At which pressure does the density of ScHO2 (Cmc2_1) come to 3.20 g/cm³, within 0.01 g/cm³? This is answered with rev-vdW-DF2 in VASP 6.6.1. Values can be obtained at 0, 2, 4 and 6 GPa, but not in between.

The first setting is 0 GPa. It gives 3.06 g/cm³.

So far the value is too low. It is known that pressure raises the density. The search therefore moves to 2 GPa, which gives 3.13 g/cm³.

A straight line through the last two runs reaches the target at about 4.0 GPa. The nearest setting available is 4 GPa. It gives 3.20 g/cm³.

This lies close enough to the target of 3.20 g/cm³. The search stops after three runs.

The table that follows summarises the runs. Their order is the order of calculation.

| pressure (GPa) | density (g/cm³) |
|---|---|
| 0 | 3.06 |
| 2 | 3.13 |
| 4 | 3.20 |